Si5GeN8 (Pm): determination of the strain along [100] under uniaxial stress required for a specified transverse strain

At what strain along [100] under uniaxial stress does Si5GeN8 (Pm) have a transverse strain of −0.24 %, within 0.05 %? This is determined by calculation, using PBE in VASP. Runs are limited to -2, -1, +1 and +2 %, and no intermediate settings are available.

The initial run was made at −2 % and gave 0.55 %. Because a crystal that is stretched in one direction usually shrinks across it, a value that is too high points towards −1 %. That setting is run next and yields 0.27 %. The last two runs, joined by a straight line, point to about +0.8 %. The run at +1 %, the nearest available, gives −0.26 %. The search is complete after three runs: +1 %, with a value of −0.26 %.